Among 13 crystals of space group P-6m2, we look for a density of states near the Fermi level of 0.80 states/eV per atom, to within 0.04 states/eV per atom, running RPBE in VASP 6.6.1 for one candidate after another. Already known for every candidate is its mean atomic mass, given here.

```
candidate  mean atomic mass (u)
TaVC2                     63.98
ZrHfN2                    74.43
HfTa3                    180.33
TaNbC2                    74.47
HfTaC2                    95.87
VMoN2                     43.73
Al6CuIr                   52.21
HfNb3                    114.30
LaZnAg                   104.05
HfNbN2                    74.85
TaMoN2                    76.23
HfMoN2                    75.61
NbMoN2                    54.22
```

Guiding the choice is a trend from earlier results for crystals of space group P-6m2: those with a higher mean atomic mass mostly have a higher density of states near the Fermi level.

First up: Al6CuIr, with a density of states near the Fermi level of 0.34 states/eV per atom. That is too low, so a crystal with a higher mean atomic mass is next: HfTaC2, whose mean atomic mass is 95.87 u. It gives 0.55 states/eV per atom. Too low. Turning to a higher mean atomic mass, the next candidate is HfNb3 (114.30 u), which gives 1.43 states/eV per atom. From the last two results, a straight line points to a mean atomic mass near 101.11 u. Running LaZnAg, at 104.05 u, gives 0.80 states/eV per atom. Target reached: LaZnAg gives 0.80 states/eV per atom, close enough to 0.80 states/eV per atom, after four runs in all.